Searching crystals that contain nitrogen for a chosen bulk modulus

The goal here is to find, among 8 crystals that contain nitrogen, a crystal with a bulk modulus of 112.5 GPa, within 2.0 GPa. Each candidate is calculated separately with PBE+D3(BJ) in SIESTA. Earlier calculations give the formation energy for every candidate, as shown in the following table.

<table>
<tr><th>candidate</th><th>structure</th><th>formation energy (eV/atom)</th></tr>
<tr><td>MgSnN2</td><td>R3m</td><td>-0.43</td></tr>
<tr><td>GaInAsN</td><td>I2_12_12_1</td><td>-0.09</td></tr>
<tr><td>MgSnN2</td><td>P3m1</td><td>-0.44</td></tr>
<tr><td>MgSiN2</td><td>R3m</td><td>-1.05</td></tr>
<tr><td>MgSiN2</td><td>P3m1</td><td>-1.05</td></tr>
<tr><td>ZnSiN2</td><td>R-3m</td><td>-0.73</td></tr>
<tr><td>MgGeN2</td><td>R3m</td><td>-0.55</td></tr>
<tr><td>MgGeN2</td><td>P3m1</td><td>-0.56</td></tr>
</table>

We can narrow the search with a trend seen in earlier results for crystals that contain nitrogen: those with a higher formation energy mostly have a lower bulk modulus.

We begin with MgSiN2 (R3m). Its bulk modulus comes out as 151.2 GPa. Since the result is above the target, we look for a higher formation energy. ZnSiN2, at -0.73 eV/atom, gives 257.0 GPa. Here the rule of thumb fails: the result for ZnSiN2 lies further from the target. Other things besides the formation energy matter, and we go on. Since the result is above the target, we look for a higher formation energy. GaInAsN, at -0.09 eV/atom, gives 85.8 GPa. The value lies below the target. We therefore choose a crystal with a lower formation energy, namely MgSnN2 (R3m) (-0.43 eV/atom), which gives 114.1 GPa. This result meets the tolerance, so this crystal is the one we wanted.